**Screening crystals of three elements to match a target Debye temperature**

In this example we had 11 crystals of three elements and wanted to find one with a Debye temperature of 217.1 K, within 20.0 K. We calculated the Debye temperature with vdW-DF in SIESTA 5.4.2, one candidate at a time.

Before starting, we collected the known mean atomic mass of each candidate in a table.

| candidate | structure | mean atomic mass (u) |
|---|---|---|
| LiIn2Ir | Heusler | 107.2 |
| KTaO3 | cubic perovskite | 53.6 |
| LaZnAg | P-6m2 | 104.1 |
| TaCdO3 | cubic perovskite | 68.3 |
| TaHgO3 | cubic perovskite | 85.9 |
| LiLaAg | P-6m2 | 84.6 |
| HfTaC2 | P-4m2 | 95.9 |
| TaZnO3 | cubic perovskite | 58.9 |
| LiTaO3 | R3c | 47.2 |
| ZnSiN2 | R3m | 30.4 |
| HfNbC2 | P4/mmm | 73.9 |

We used a trend seen in earlier results for crystals of three elements: those with a higher mean atomic mass mostly had a lower Debye temperature. This guided which candidate we picked. As the first candidate we took KTaO3. The result was 596.2 K. The last value was too high, so we looked for a higher mean atomic mass. With 107.2 u, LiIn2Ir fit, and it gave 225.8 K. The value lay within the tolerance, so this crystal was the one, and the search was complete after two runs.